Finding the biaxial strain in the (11-20) plane that gives Al5Ga3As8 (P3m1) the wanted mean nearest-neighbour distance

The aim is to find the biaxial strain in the (11-20) plane at which Al5Ga3As8 (P3m1) reaches a mean nearest-neighbour distance of 2.5042 Å, to within 0.0030 Å. We use PBE calculations, run in GPAW. The workflow supports runs at -2.4, -1.2, 0, +1.2 and +2.4 % and at no other settings.

To begin with, we calculate at 0 % and get 2.4860 Å. The value so far is too low. Since stretching a crystal usually moves its atoms apart, the next setting to try is +2.4 %, which gave 2.5025 Å. That is within the tolerance, so the search stops here.